The aim is to find the strain along [11-20] under uniaxial stress at which the volume per atom of KBe2BO3F2 (R32) reaches 11.888 Å³, to within 0.006 Å³. This is determined from calculations with PBEsol in VASP. The settings open to calculation are limited to -1.6, -0.8, 0, +0.8 and +1.6 %.

The initial calculation, at 0 %, returns 11.847 Å³. At this stage the result is too low. It is known that stretching a crystal usually gives it more volume, so the search moved to +1.6 %, which gave 11.905 Å³.

The last two runs, joined by a straight line, reach the target at approximately +1.13 %. The next run is therefore at +0.8 %, which gives 11.876 Å³. The search ends without a match. Settings +0.8 % and +1.6 % are neighbours whose results bracket 11.888 Å³, yet both fall outside the tolerance. Of the two, +0.8 % comes closest at 11.876 Å³. Linear interpolation puts the target at roughly +1.13 %.

For reference, the runs are summarised here in the sequence in which they were made.

| strain (%) | volume per atom (Å³) |
|---|---|
| 0 | 11.847 |
| 1.6 | 11.905 |
| 0.8 | 11.876 |